### Candidate search for a specified formation energy among crystals of space group Cm

This search looked for a crystal among 9 crystals of space group Cm whose formation energy was 0.15 eV/atom to within 0.02 eV/atom. Each candidate was calculated separately with PW91 in VASP 6.6.1.

The following values of volume per atom, one per candidate, came from earlier calculations.

| candidate | volume per atom (Å³) |
|---|---|
| Si3GeSn2 | 25.911 |
| Si3Ge3Pb2 | 26.680 |
| Hf2Ti2ZnAu | 18.466 |
| SiSn | 27.934 |
| Si3Ge3Sn2 | 25.312 |
| SiGe | 22.126 |
| Al2AsP | 22.125 |
| Si5GeSn2 | 24.302 |
| In2AsP | 27.975 |

Candidates were picked using a trend seen in earlier results for crystals of space group Cm, where those with a larger volume per atom mostly showed a higher formation energy.

1. The first calculation, for Hf2Ti2ZnAu, gave -0.28 eV/atom.
2. The result was below the target, so the next candidate had a larger volume per atom. This was Si5GeSn2 (24.302 Å³), which gave 0.16 eV/atom.

The tolerance was met with this crystal, and the search ended.